## Locating a target minimum direct gap among films that contain arsenic

Among 10 films that contain arsenic, one with a minimum direct gap of 1.2 eV, within 0.1 eV, is sought. The minimum direct gap is calculated for one candidate after another with r2SCAN+D3(BJ)-ATM in the unnamed code.

The table below lists the mean nearest-neighbour distance of the candidates as known from earlier calculations.

```
candidate         crystal structure    film  mean nearest-neighbour distance (Å)
Al3InBAs5(11-20)                R3m   7.9 Å                                 2.34
La5As4P(010)                   Immm   6.1 Å                                 2.96
Ga2InAs3(100)                  Imm2   4.1 Å                                 2.43
Ga2BSbAs2(11-20)               P3m1   3.9 Å                                 2.23
In4AsP3(11-20)                 P3m1  10.5 Å                                 2.54
AlGaIn4As6(010)                  Cm  18.9 Å                                 2.51
Al6As5P(10-10)                 P31m  12.1 Å                                 2.40
CdGeAs2(110)                  I-42d   8.4 Å                                 2.46
Sr2ZnAsP(110)                Cmc2_1   8.2 Å                                 2.58
AlGa3As2P2(010)                  Cm   3.9 Å                                 2.32
```

Earlier results for films that contain arsenic show that a larger mean nearest-neighbour distance mostly goes with a smaller minimum direct gap. This is used to guide the choice.

The search starts with CdGeAs2(110), giving 1.0 eV. As the value is too low, Al6As5P(10-10) is calculated next, its mean nearest-neighbour distance being smaller at 2.40 Å. The result is 2.0 eV. With a straight line through the last two results, the target is placed at a mean nearest-neighbour distance of about 2.45 Å. Of the candidates left, Ga2InAs3(100) is nearest, at 2.43 Å, and the result is 2.0 eV. The search ends without a match. The mean nearest-neighbour distance of the wanted crystal is placed between 2.43 Å and 2.46 Å by the results so far and by the rule that guided the search. None of the candidates not yet tried lies in that range. Closest was CdGeAs2(110), at 1.0 eV.